The share of Ti replaced by Sn is sought at which TiO2 (rutile) has a maximum zone-centre vibration frequency of 744.35 cm⁻¹ within 3.00 cm⁻¹. Each run is a PBEsol calculation in the unnamed plane-wave code. The accessible settings are limited to 0, 25, 50, 75 and 100 %.

A first run at 100 % yields 732.97 cm⁻¹.

Since the first run, at an extreme setting, came out too low, only the settings on one side remain. Setting 50 % follows and gives 755.80 cm⁻¹.

A linear estimate from the last two runs puts the target near 75 %. The closest setting available is 75 %, which gives 743.91 cm⁻¹.

This meets the target within the tolerance, and no further runs are needed.